**Selecting one of the crystals that contain carbon by its longitudinal speed of sound**

I want to find which of the 13 crystals that contain carbon reaches a longitudinal speed of sound of 8.150 km/s, within 0.100 km/s. To answer this I calculate one candidate at a time with MACE-MPA-0 in MACE 0.3.16.

For each candidate I already have the mean atomic mass:

```
candidate  structure  mean atomic mass (u)
MnSiCO            Cm                    28
CaAl2C2         P2/m                    24
Ta2NbC3        P-3m1                    82
NbCrCN        P4/mmm                    43
Zr5CN4          C2/m                    52
HfWCN           P3m1                    97
Ta8B3C          P422                   124
TaNb4CN4        P3m1                    62
Ta2NbC3         Immm                    82
HfTiC2        P4/mmm                    63
Hf5Al2C3        R-3m                    98
TaCrC2        P4/mmm                    64
Zr2SeC      P6_3/mmc                    68
```

Earlier results for crystals that contain carbon show that those with a higher mean atomic mass mostly have a lower longitudinal speed of sound. This relation guides the choice among the candidates. First run: TaNb4CN4, giving 7.631 km/s. That is too low, so the next candidate should have a lower mean atomic mass. I chose Zr5CN4, whose mean atomic mass is 52 u. It gives 7.990 km/s. A linear estimate from the last two results points to a mean atomic mass near 48 u. The closest remaining crystal is NbCrCN, at 43 u, which gives 7.043 km/s. Contrary to the rule, NbCrCN ends up further from the target. Mean atomic mass does not decide everything, and the search goes on. Since the result is below the target, I picked a crystal with a lower mean atomic mass: CaAl2C2, at 24 u. It gives 8.110 km/s. This is the crystal I was looking for, so the search ends here.